# Search among crystals that contain germanium for a target minimum direct gap

This entry searches 13 crystals that contain germanium for a minimum direct gap of 1.96 eV within 0.10 eV. Each candidate is calculated in turn with LAK in VASP. Known values of mean atomic mass for all candidates:

```
candidate,structure,mean atomic mass (u)
SiGe7,P3m1,67.06
Si3Ge,Fmm2,39.22
Si3Ge5,R3m,55.93
Si7Ge,Pm,33.65
GeC7,P-43m,19.59
GeO2,Pbcn,34.88
Si3Ge2,R-3m,45.90
SiGe3,P-4m2,61.49
TiGe,zinc blende,60.25
SiGe2,P-3m1,57.78
Si2GeN4,P2_1/m,26.40
SiGe2,I4_1/amd,57.78
GeSnO4,Pnc2,42.56
```

Among crystals that contain germanium, a higher mean atomic mass has mostly gone with a smaller minimum direct gap in earlier results. The choice of the next candidate relies on this, within crystals that contain germanium only. First candidate: SiGe2 (I4_1/amd), giving 1.04 eV. The result falls short of the target. Next is Si3Ge2, whose mean atomic mass is lower at 45.90 u, and it gives 1.20 eV. Too low: the search moves to a lower mean atomic mass, choosing GeO2 (34.88 u). The result is 2.96 eV. A linear estimate through the last two points gives a mean atomic mass of about 41.14 u, so GeSnO4, at 42.56 u, is next. It yields 2.27 eV. No untried candidate has a mean atomic mass between 42.56 u and 45.90 u, the interval indicated by the search rule and the results obtained. The search stopped after four runs. Closest value: 2.27 eV, for GeSnO4.